This search aimed to find the strain along [001] under uniaxial stress that brings the volume per atom of ZrN (rock salt) to 12.38 Å³, within 0.01 Å³. All runs used optB88-vdW in CP2K 2026.2. Runs were only possible at -0.75, 0, +0.75 and +1.5 %.

We started at 0 %, which gave 12.25 Å³.

Because stretching a crystal usually gives it more volume and the last result was too low, the next setting followed directly: +1.5 %. Its run gave 12.38 Å³.

It lay within the tolerance, and the search stopped there.